The goal is a mean nearest-neighbour distance of 3.19 Å, within 0.04 Å, among 12 crystals with the rock-salt structure. We calculate candidates one by one with LDA in Quantum ESPRESSO 7.5.

Below, each candidate comes with its known mean atomic mass.

| candidate | mean atomic mass (u) |
|---|---|
| CrC | 32.0 |
| CuBr | 71.7 |
| HgTe | 164.1 |
| AlN | 20.5 |
| TiC | 29.9 |
| InN | 64.4 |
| CaS | 36.1 |
| SnP | 74.8 |
| YN | 51.5 |
| AlAs | 51.0 |
| YSb | 105.3 |
| LaTe | 133.3 |

The choice of candidates follows earlier results for crystals with the rock-salt structure, in which those with a higher mean atomic mass mostly show a larger mean nearest-neighbour distance. Our first calculation, for AlAs, yields 2.61 Å. We need a higher result, so we take YSb, with a higher mean atomic mass of 105.3 u. The calculation gives 3.03 Å. Fitting a straight line to the last two results gives about 126.0 u for the mean atomic mass. The closest candidate left is LaTe (133.3 u), which yields 3.17 Å. This crystal meets the target of 3.19 Å, so the search ends after three runs.